Locating a wanted minimum optical phonon frequency among crystals of space group Cm that contain phosphorus

The task is to find which of 13 crystals of space group Cm that contain phosphorus has a minimum optical phonon frequency of 67 cm⁻¹, to within 2 cm⁻¹. Calculations with MACE-MPA-0 in MACE give the minimum optical phonon frequency of one candidate at a time. Earlier calculations give the bulk modulus of each candidate, as the table below lists.

| candidate | bulk modulus (GPa) |
|---|---|
| AlGa2In3P6 | 77 |
| Al3GaIn2P6 | 85 |
| Al2GaIn2P5 | 83 |
| Al6PN5 | 159 |
| Co3Ni3As4P2 | 148 |
| In4Sb2AsP | 46 |
| Al4B2As5P | 77 |
| Al2Ga4P3N3 | 93 |
| Al5AsP2N2 | 106 |
| AlIn4As2P3 | 67 |
| Ga3BiSbP | 51 |
| Ga6AsP5 | 75 |
| B4SbAsP2 | 152 |

For crystals of space group Cm that contain phosphorus, earlier results link a higher bulk modulus to a higher minimum optical phonon frequency in most cases, and the search relies on this link. First in line is In4Sb2AsP, with a calculated minimum optical phonon frequency of 40 cm⁻¹. The value lies below the target, and Al2GaIn2P5, with a higher bulk modulus of 83 GPa, comes next. The calculation yields 68 cm⁻¹. The search therefore ends with this crystal, after two runs.